**Which of the crystals of space group I-4 has the wanted maximum zone-centre phonon frequency without LO shift**

The search covers 9 crystals of space group I-4. Goal: a maximum zone-centre phonon frequency without LO shift of 177.6 cm⁻¹, within 9.0 cm⁻¹. Each candidate is run separately with r2SCAN in the unnamed code. Already at hand is the mean atomic mass of every candidate:

<table>
<tr><th>candidate</th><th>mean atomic mass (u)</th></tr>
<tr><td>BeAg2SnS4</td><td>59</td></tr>
<tr><td>Al2CuAgTe4</td><td>92</td></tr>
<tr><td>Cu2ZnSnS4</td><td>55</td></tr>
<tr><td>In2CdTe4</td><td>122</td></tr>
<tr><td>LiIn2AgS4</td><td>59</td></tr>
<tr><td>MgAg2GeSe4</td><td>79</td></tr>
<tr><td>In5AsP4</td><td>77</td></tr>
<tr><td>MgCdSi2P4</td><td>40</td></tr>
<tr><td>GaPO4</td><td>27</td></tr>
</table>

Earlier results for crystals of space group I-4 show that a higher mean atomic mass mostly goes with a lower maximum zone-centre phonon frequency without LO shift. This guides the choice.

First up: Al2CuAgTe4. Result: 319.6 cm⁻¹. To bring the value down, the next candidate has a higher mean atomic mass: In2CdTe4 (122 u). It returns 172.2 cm⁻¹. That matches 177.6 cm⁻¹ within the tolerance, so this is the crystal.